Target: an effective hole mass of 1.38 mₑ, within 0.05 mₑ, among 11 crystals of two elements. Each candidate is calculated separately with r2SCAN+D3(BJ) in VASP 6.6.1. Lattice parameters and atomic positions come from an earlier relaxation with PBE+D3(BJ).

Earlier calculations give the following values of the minimum direct gap for the candidates.

```
candidate  structure  minimum direct gap (eV)
Bi2Te3          R-3m                     0.47
HgS           P3_221                     1.51
Sb2Te3          Pnma                     0.62
PbO           Pmn2_1                     2.18
InTe             R3m                     0.63
TeSe5             C2                     0.57
Bi2S3           Pnma                     1.54
Bi2Se3          R-3m                     0.40
Sb2Se3          Pnma                     1.02
SnS2       CdI2 type                     2.17
Sb2S3           Pnma                     1.34
```

Earlier results for crystals of two elements show that those with a larger minimum direct gap mostly have a larger effective hole mass. This guides the choice of candidates.

Bi2Te3 is taken first. Result: 0.07 mₑ. The value is below the target. The next candidate, HgS, has a larger minimum direct gap (1.51 eV) and gives 1.00 mₑ. Too low. Moving to a larger minimum direct gap, Bi2S3 (1.54 eV) is calculated next and gives 1.41 mₑ. This crystal satisfies the tolerance for the target value 1.38 mₑ, which ends the search after three runs.